Goal: a density of 5.918 g/cm³ (within 0.020 g/cm³) for GaN (wurtzite), reached by changing the biaxial strain in the (10-10) plane. Calculations were done with PBEsol in VASP. Only the settings 0, +1, +2 and +3 % were available for the runs.

We started at 0 %, which gave 6.120 g/cm³. Because stretching a crystal usually lowers its density and the last result was too high, the next setting followed directly: +2 %. Its run gave 5.954 g/cm³.

The change was in the right direction and not large enough, so the next run went further, to +3 %, giving 5.873 g/cm³. No setting met the target. +2 % and +3 % are neighbours among the available settings and their results bracket 5.918 g/cm³, but neither was within the tolerance. The closest was +2 %, with 5.954 g/cm³. A straight line between the two results reaches the target at about +2.4 %.

The following table lists the runs in the order in which they were done.

```
strain (%)	density (g/cm³)
0	6.120
2	5.954
3	5.873
```